## Looking among crystals of space group I-4m2 that contain carbon for a given minimum optical phonon frequency

Aim: find which of 11 crystals of space group I-4m2 that contain carbon reaches a minimum optical phonon frequency of 184 cm⁻¹, give or take 4 cm⁻¹. Method PET-MAD-S 1.6, program UPET 0.3.1, one crystal at a time.

The mean atomic mass is already known for every candidate:

\begin{tabular}{lr}
\hline
candidate & mean atomic mass (u) \\
\hline
Si5C & 25.41 \\
W2Ge3C5 & 64.56 \\
TiMoC & 51.94 \\
Si2GeSnC2 & 45.26 \\
Hf4CN2 & 107.71 \\
Nb4CN2 & 58.81 \\
Si4GeC5 & 24.50 \\
WMoC & 97.27 \\
Ge4C & 60.51 \\
VMoC & 52.97 \\
TiSi4C5 & 22.03 \\
\hline
\end{tabular}

I go by a trend from earlier results for crystals of space group I-4m2 that contain carbon: the ones with a higher mean atomic mass mostly have a lower minimum optical phonon frequency. The first crystal I calculate is TiMoC, with a minimum optical phonon frequency of 143 cm⁻¹. Since the value is too low, I pick Si4GeC5, whose mean atomic mass is lower at 24.50 u. Result: 186 cm⁻¹. This crystal meets the target of 184 cm⁻¹, and the search is over.